### Search for the thickness of a film with (001) faces at which Al2Ru (Fddd) reaches a set surface energy

The question is at which thickness of a film with (001) faces the surface energy of Al2Ru (Fddd) reaches 2.032 J/m², within 0.004 J/m². I answer it with PBEsol calculations in GPAW. My calculations are restricted to the settings 4.4, 6.6, 8.8 and 11 Å, so I cannot evaluate any value in between.

I start at 6.6 Å. The result is 2.106 J/m².

The value is above the target, and one run does not show the direction. A second run at 4.4 Å gives 2.034 J/m². This is within the tolerance, so I stop here.